Using Quantum ESPRESSO and PBEsol, a series of runs was performed on ZrHfWC (P-6m2) to locate the strain along [0001] under uniaxial stress at which its volume per atom equals 15.85 Å³ within 0.01 Å³. Results can be obtained at -3, -2, -1 and 0 %, but not at intermediate or further settings.

The search begins at 0 %, where the result is 16.01 Å³. The result up to this point is too high. Given that stretching a crystal usually gives it more volume, the setting -2 % is taken next, and it gives 15.85 Å³. This result is close enough to the target, within the stated tolerance, and the search ends at this point.